This page records a search for the thickness of a film with (001) faces that gives ZrSi2 (Cmcm) a density of states near the Fermi level of 0.32 states/eV per atom, within 0.01 states/eV per atom. All runs were made with PBEsol in CP2K 2026.2. The runs are restricted to 5.5, 7.3, 9.1 and 11 Å.

The first run is made at 7.3 Å, and 0.38 states/eV per atom is obtained. The result is too high, and the direction cannot be told from a single run. At 11 Å, 0.28 states/eV per atom is then found. The results at 7.3 Å and 11 Å lie on either side of the target. A run at 9.1 Å, in between, gives 0.32 states/eV per atom. The result lies close enough to the target, and no further runs are needed. In total, three runs were made.